We calculate the change in volume per atom of YTaO4 (P-4m2) with PBEsol in VASP at several values of the pressure, and stop when it reaches -0.849 % within 0.100 %. We restrict the search to 1.5, 3, 4.5 and 6 GPa, since the setup allows runs at these settings only.

At 6 GPa, the first calculation yields -2.935 %. Because the first run starts at the end of the available range and falls short of the target, the search continues only on the remaining side. Setting 4.5 GPa follows and yields -2.247 %. A straight line through the last two runs reaches the target at about 1.5 GPa. The nearest available setting is 1.5 GPa, and it gives -0.785 %. The result matches -0.849 % within the tolerance, and the search stops after three runs.